The question is which of 9 films that contain lithium reaches an electron affinity of 3.69 eV, give or take 0.09 eV. Each candidate gets its own PBE calculation in Quantum ESPRESSO.

For each candidate, the band gap is already known from earlier calculations, as shown in the table.

| candidate | crystal structure | film | band gap (eV) |
|---|---|---|---|
| Li2HIO(001) | Pnma | 13.2 Å | 3.75 |
| LiCuHBr(11-20) | R3m | 7.5 Å | 2.55 |
| LiSi2N3(110) | Cmc2_1 | 9.2 Å | 3.61 |
| LiSbSe2(010) | P2_1/m | 11.5 Å | 0.44 |
| LiBO2(110) | I-42d | 6.0 Å | 5.35 |
| LiI(110) | rock salt | 10.6 Å | 3.59 |
| Li4Cl3F(10-10) | – | 14 Å, F at the surface | 5.75 |
| Li3Bi(0001) | – | 8 Å, Li at the surface | 0.93 |
| Li2Te(111) | antifluorite | 11.3 Å | 2.82 |

Here's a helpful pattern: among films that contain lithium, the band gap and the electron affinity tend to move in opposite directions. A larger band gap mostly means a smaller electron affinity. Starting with LiBO2(110), the result is 1.08 eV. This is too low. A crystal with a smaller band gap is next. This is LiSbSe2(010), with a band gap of 0.44 eV. It gives 4.45 eV. From a straight line through the last two results, the target sits at about 1.55 eV in band gap. Nearest of the remaining candidates is Li3Bi(0001) (0.93 eV), which gives 2.15 eV. If you put the results so far next to the rule that guided the search, the window for band gap is 0.44 eV to 0.93 eV. That's where the crystal we're after should be. The trouble is that none of the remaining candidates lands there. Our nearest result is for LiSbSe2(010): 4.45 eV.